# Finding the share of O replaced by S that gives Zr2HfTiO8 (C222) a target lattice parameter c

To find the share of O replaced by S at which Zr2HfTiO8 (C222) has a lattice parameter c of 7.06 Å (within 0.03 Å), I ran a series of SevenNet-l3i5 calculations in SevenNet. No settings other than 0, 25, 75 and 100 % can be used for the runs.

At 75 %, the calculation gives 6.99 Å. This falls short of the target. To find out which direction raises it, a second run at 25 % was made, giving 6.36 Å. Reversing the direction, the calculation at 100 % yielded 7.07 Å. This lies within the tolerance, so the search ends here.